This search looks among 10 crystals of two elements for one whose density of states near the Fermi level is 0.419 states/eV per atom within 0.050 states/eV per atom, calculating candidates one by one with LDA in FLEUR MaX-R8.1. The mean atomic mass is already known for every candidate and is listed in the table below.

\begin{tabular}{lr}
\hline
candidate & mean atomic mass (u) \\
\hline
NiPd (R-3m) & 82.6 \\
TiMo (Cmmm) & 71.9 \\
LiZn (Fd-3m) & 36.2 \\
LiZn (CsCl type) & 36.2 \\
Li3Cd (Fm-3m) & 33.3 \\
CeTe (CsCl type) & 133.9 \\
RuSi2 (fluorite) & 52.4 \\
CoSi (Pnma) & 43.5 \\
NiSi (Pnma) & 43.4 \\
CuH2 (rutile) & 21.9 \\
\hline
\end{tabular}

The choice of candidates was guided by earlier results for crystals of two elements, in which a higher mean atomic mass mostly came with a higher density of states near the Fermi level.

1. The first candidate is TiMo, whose density of states near the Fermi level comes out as 1.066 states/eV per atom.
2. Since the result lies above the target, we turn to a crystal with a lower mean atomic mass, namely RuSi2 (52.4 u), which yields 0.727 states/eV per atom.
3. A straight line through the last two results puts the target at a mean atomic mass of about 34.7 u. Of the remaining candidates, Li3Cd comes closest (33.3 u), and it gives 0.437 states/eV per atom.

That places it within the tolerance, and the search concludes after three runs.